## Search over biaxial strain in the (100) plane for a chosen Fermi velocity of Fe2PdPt (P4/mmm)

Using PBEsol in VASP, I search for the biaxial strain in the (100) plane that gives Fe2PdPt (P4/mmm) a Fermi velocity of 4.113 ×10⁵ m/s, with a tolerance of 0.007 ×10⁵ m/s. Calculations can be run at -3, -2, -1 and 0 %, but not at values in between or beyond these.

I start at 0 %, which gives 4.263 ×10⁵ m/s.

Because the first run, at the end of the range, gave a value that was too high, I could only move in one direction. I chose −2 % and obtained 4.183 ×10⁵ m/s.

Drawing a straight line through the last two points, I expect the target at about −3.7 %. The run at −3 %, the nearest setting, gives 4.116 ×10⁵ m/s.

This result is close enough to the target of 4.113 ×10⁵ m/s, and I end the search after three runs.